To find the strain along [100] under uniaxial stress at which Ba2ScTaO6 (Pmm2) has a minimum direct gap of 1.836 eV (within 0.010 eV), I ran r2SCAN calculations in GPAW. Calculations can only be done at -3, -1.5, 0, +1.5 and +3 %.

At 0 %, the first calculation gives 1.950 eV. That is too high, and one run does not show which way to go, so the second run is at -1.5 %. It gives 2.073 eV. From the last two runs, a linear estimate lands at about +1.4 %. At +1.5 %, the closest setting available, the result is 1.863 eV. Still short of the target, though moving the right way. A run further on at +3 % gives 1.791 eV. Neither +1.5 % nor +3 % gets within the tolerance of the target value 1.836 eV, although the target lies between their results and no setting lies between them. +1.5 % is nearer, at 1.863 eV. Linear interpolation between the two gives about +2.1 %.